Finding the pressure that gives SnSiO4 (P2_1/c) a chosen lattice parameter b

We asked at which pressure the lattice parameter b of SnSiO4 (P2_1/c) reaches 4.5014 Å, to within 0.0020 Å, and answered this with rigid-ion Morse calculations in LAMMPS. Runs could be performed only at 0, 2.5, 5 and 7.5 GPa.

The search begins at 0 GPa, with a result of 4.5382 Å.
At this point the value is too high. It is known that pressure usually shortens the lattice parameters. Following this, we chose 2.5 GPa, which gives 4.5252 Å.
A straight line through the last two runs reaches the target at about 7.1 GPa. The nearest available setting is 7.5 GPa, which gives 4.5006 Å.
This is within the tolerance of the target, and the search ends here.